Films that contain magnesium: selection by work function

Among 12 films that contain magnesium, one is sought whose work function lies within 0.08 eV of 7.68 eV. The work function is obtained candidate by candidate from r2SCAN calculations in the unnamed code. Earlier calculations give the mean nearest-neighbour distance of every candidate, as set out in the following table.

<table>
<tr><th>candidate</th><th>crystal structure</th><th>film</th><th>mean nearest-neighbour distance (Å)</th></tr>
<tr><td>MgTiTlAg(110)</td><td>F-43m</td><td>7.2 Å</td><td>2.8255</td></tr>
<tr><td>BaMg2Ge2(100)</td><td>I4/mmm</td><td>9.2 Å</td><td>2.8035</td></tr>
<tr><td>MgAl5(010)</td><td>C2/m</td><td>4.4 Å</td><td>2.8003</td></tr>
<tr><td>Mg3Sn(0001)</td><td>P6_3/mmc</td><td>12.9 Å</td><td>3.1020</td></tr>
<tr><td>MgAl(10-10)</td><td>R-3m</td><td>8.8 Å</td><td>2.8521</td></tr>
<tr><td>MgTi(110)</td><td>CsCl type</td><td>9.4 Å</td><td>2.7823</td></tr>
<tr><td>Li2Mg4CoAu(11-20)</td><td>R-3m</td><td>11.3 Å</td><td>2.6747</td></tr>
<tr><td>MgCuO3(0001)</td><td>R-3</td><td>13.7 Å</td><td>1.9051</td></tr>
<tr><td>MgHgS2(110)</td><td>P4/mmm</td><td>8.1 Å</td><td>2.6287</td></tr>
<tr><td>Mg2PtSn(0001)</td><td>P6_3/mmc</td><td>8.4 Å</td><td>2.7172</td></tr>
<tr><td>Mg2Pt(101)</td><td>I4/mcm</td><td>10.5 Å</td><td>2.6375</td></tr>
<tr><td>Mg3ZnIn2(010)</td><td>P-62m</td><td>19.9 Å</td><td>2.9626</td></tr>
</table>

Earlier results for films that contain magnesium show that those with a larger mean nearest-neighbour distance mostly have a smaller work function. This guides the choice of candidate. Mg3ZnIn2(010) is taken first. Its work function is 3.65 eV. With the result below the target, MgCuO3(0001) follows, having a mean nearest-neighbour distance of 1.9051 Å, which is smaller. Its result is 7.68 eV. That result is within the tolerance, and this crystal is therefore the one sought.